Here is the search for a minimum direct gap of 3.3 eV, within 0.1 eV, among 11 crystals of three elements. The minimum direct gap was calculated for one candidate at a time, with HSE06 in VASP. Bear in mind that the structures were relaxed with a different method, PBEsol, before these runs. The mean atomic mass of every candidate is already known and is listed below.

| candidate | structure | mean atomic mass (u) |
|---|---|---|
| Ge2SiN4 | P2_1/m | 32.8 |
| Na3SbTe4 | I-43m | 87.6 |
| AlIn3P4 | P3m1 | 61.9 |
| LiMgBi | half-Heusler | 80.1 |
| PdPtSe4 | P2_1/c | 102.9 |
| KNbO3 | cubic perovskite | 36.0 |
| Y5AlN6 | P-6m2 | 46.3 |
| Mg3TeSe2 | P3m1 | 59.7 |
| ZrGeO3 | cubic perovskite | 42.4 |
| RuTeSe | Pmn2_1 | 102.5 |
| Hf3GeO8 | P-4m2 | 61.3 |

Within crystals of three elements, earlier results point to a smaller minimum direct gap for those with a higher mean atomic mass in most cases, so I used that as a guide. I started with AlIn3P4, which came out at 2.0 eV. The value falls short, which calls for a lower mean atomic mass. Ge2SiN4, with 32.8 u, gave 4.6 eV. Going by a straight line through the last two results, the target should lie at a mean atomic mass near 47.3 u. I chose Y5AlN6 (46.3 u), the closest of those not yet tried, and got 2.2 eV. Drawing a straight line through the two latest results gives about 40.1 u for the mean atomic mass. ZrGeO3, at 42.4 u, is the nearest of the remaining crystals, and its result was 2.8 eV. Since the result is below the target, I picked KNbO3, whose mean atomic mass is lower, at 36.0 u. It came out at 3.3 eV. This crystal fits the target, so no further candidates needed checking.